**Search for the pressure that gives C (diamond) the wanted elastic constant C12**

Using Quantum ESPRESSO 7.5 with PBE, a series of runs for C (diamond) was made to locate the pressure that gives an elastic constant C12 of 135.12 GPa to within 2.00 GPa. Only the settings 0, 4, 8 and 12 GPa were accessible in the calculations.

A value of 158.77 GPa is obtained in the first run, at 12 GPa. Here the opening run sat at a limit of the range and came out too high. The search therefore turns to the remaining side, where 8 GPa gives 147.33 GPa. A linear estimate from the last two points puts the target near 3.7 GPa, so the next run is at 4 GPa, the closest available setting. It yields 135.82 GPa. With this value inside the tolerance, the search is complete.